We look for the strain along [001] under uniaxial stress that brings the transverse strain of ZrNiPt2Si4 (Pm) to -0.5 %, to within 0.1 %, with PET-OMat-S calculations run in UPET 0.3.1. Calculations are limited to the settings -2.4, -1.2, +1.2 and +2.4 %.

The first run, at -2.4 %, gives 1.1 %. The current result is too high. Because a crystal that is stretched in one direction usually shrinks across it, the step goes to +1.2 %. It gives -0.5 %. That meets the target -0.5 % within the tolerance. Search complete after two runs.